Calculations with PBE, run in SIESTA, are used here to find which of 8 crystals that contain gallium has an effective electron mass of 0.31 mₑ, within a tolerance of 0.01 mₑ, testing one candidate at a time. Previous calculations have established the minimum direct gap of every candidate. These values are collected in the following table.

| candidate | structure | minimum direct gap (eV) |
|---|---|---|
| Zn3AlGaO6 | R3m | 1.3 |
| AlGaCd3SnO8 | Cm | 0.6 |
| Ga5In2P7 | R3m | 0.8 |
| Ga7InAs3P5 | Cm | 0.9 |
| Zn2Al3GaO8 | R-3m | 3.4 |
| Ga2Ge2O7 | Fd-3m | 0.7 |
| AlGaInAs3 | Imm2 | 0.4 |
| Ga4P3F3 | C2 | 0.8 |

Among crystals that contain gallium, a larger minimum direct gap has mostly gone together with a larger effective electron mass in earlier results, and the search makes use of this.

The calculation for AlGaCd3SnO8, the first candidate, gives 0.16 mₑ.

Too low, so we move to a larger minimum direct gap. The choice is Zn3AlGaO6, whose minimum direct gap is 1.3 eV, and its result is 0.24 mₑ.

The last result lies below the target, which calls for a larger minimum direct gap. The candidate Zn2Al3GaO8, at 3.4 eV, yields 0.30 mₑ.

This result is within the tolerance, and so this crystal is the answer to the search.